Calculations with LDA in SIESTA were used to determine at which biaxial strain in the (100) plane the minimum direct gap of W4Se5S3 (Cm) comes to 1.307 eV, within 0.009 eV. The calculations start from structures that had already been relaxed with PBE+D3(BJ). Runs are available at -1.5, -0.75, 0, +0.75 and +1.5 % and at no other settings, which means the setting in question can only be one of these.

A first calculation at 0 % yields 1.329 eV. Being too high, this value calls for a second run to settle the direction, made at −1.5 % and giving 1.241 eV. Because the target lies between the values found at −1.5 % and 0 %, the next setting is −0.75 %, where the result is 1.286 eV. Although 1.307 eV falls between the results of the adjacent settings −0.75 % and 0 %, neither lies within the tolerance, so the search ends without a match. The best available setting is −0.75 %, giving 1.286 eV, and interpolating linearly between the two results gives about −0.38 %.